### The share of Al replaced by In at which ScAl3O6 (R3) reaches a given bulk modulus

This part of the data set asks at which share of Al replaced by In the bulk modulus of ScAl3O6 (R3) reaches 206 GPa, within 3 GPa. The answer comes from calculations with MACE-MPA-0+D3(BJ) in MACE 0.3.16. The data set contains runs for 0, 33.3, 66.7 and 100 %, and for no other settings.

Starting at 33.3 %, the calculation gives 197 GPa. That is too low, but one result alone does not tell which way to move. So the next run is at 0 %, which gives 212 GPa. The results for 0 % and 33.3 % bracket the target of 206 GPa. These are neighbouring settings, and neither gives a result inside the tolerance. The best available is 0 %, which gives 212 GPa. Drawing a straight line between the two results, the target would be reached at about 13 %.